Which of 15 crystals of space group Pm-3m that contain oxygen has a shear modulus of 21.5 GPa, within 3.0 GPa? To answer this, the shear modulus is calculated with PBE in VASP for one candidate after another. Previous calculations provide the mean nearest-neighbour distance for all candidates, summarised here.

| candidate | mean nearest-neighbour distance (Å) |
|---|---|
| CeZr3O8 | 2.2416 |
| Ce3ZrO8 | 2.2866 |
| TiO | 2.0409 |
| Ca3SnO | 2.6251 |
| NbO | 2.1309 |
| Na8S3O | 2.6551 |
| Eu3GaO | 2.6806 |
| Ba4SeO3 | 2.9770 |
| Ca3ZnO4 | 2.3664 |
| Ba4Se3O | 3.2368 |
| Ca4SO3 | 2.5600 |
| Mg3ZnO4 | 2.1364 |
| Na8SO3 | 2.5147 |
| Sr3SnO | 2.8047 |
| ZnCd3O4 | 2.3484 |

Since earlier results for crystals of space group Pm-3m that contain oxygen mostly pair a larger mean nearest-neighbour distance with a lower shear modulus, the mean nearest-neighbour distance of each candidate serves as a guide to its shear modulus. The first candidate is Ba4SeO3, and its shear modulus comes out at 30.1 GPa. Since the value is too high, the next choice is Ba4Se3O, with a larger mean nearest-neighbour distance of 3.2368 Å. The result is 23.2 GPa. This is the crystal the search was looking for.